Adjustment of the strain along [010] under uniaxial stress to reach a chosen mean nearest-neighbour distance for AlCuBr2Cl2 (Cm)

At what strain along [010] under uniaxial stress does the mean nearest-neighbour distance of AlCuBr2Cl2 (Cm) reach 2.395 Å, to within 0.001 Å? This is answered with a series of PET-OMat-S+D3(BJ) calculations in UPET 0.3.1. Calculations can be carried out only at -2, -1, 0, +1 and +2 %, so any answer is restricted to these settings.

A first calculation at 0 % returns 2.392 Å.

This is too low, and one run does not show which way to go, so a second run is made at +1 %. It gives 2.388 Å.

A linear estimate from the last two results puts the target at roughly -0.8 %, so the next run is at -1 %. It gives 2.395 Å.

With this value inside the tolerance, the workflow finishes.

Each run discussed in this section appears in the table below, listed in the order in which it was made.

| strain (%) | mean nearest-neighbour distance (Å) |
|---|---|
| 0 | 2.392 |
| 1 | 2.388 |
| -1 | 2.395 |